We want to find the strain along a shortest lattice vector under uniaxial stress at which the density of states near the Fermi level of TiMoTe4 (single layer) reaches 0.622 states/eV per atom, within 0.005 states/eV per atom. We answer this with calculations using PBEsol in GPAW 26.7.0. The runs are limited to -2, -1, 0, +1 and +2 %.

We start at 0 %. The result is 0.654 states/eV per atom. This is too high. One run does not show which way to go. So we make a second run at -1 %. It gives 0.621 states/eV per atom. This is within the tolerance, and the search is finished.